This search looks for the biaxial strain in the (100) plane at which the mean nearest-neighbour distance of Al4SbAs3 (Pmm2) comes to 2.474 Å, within 0.002 Å, using PBE in GPAW 26.7.0. Our setup supports runs at -2.4, -1.6, -0.8 and 0 % only.

At 0 %, the first calculation yields 2.511 Å.
The current result is too high, and stretching a crystal usually moves its atoms apart. The next run therefore uses -0.8 % and yields 2.498 Å.
A straight line through the two latest results meets the target near -2.28 %, so the next run uses -2.4 % and returns 2.475 Å.
This lies within the tolerance of the target, so the search ends here.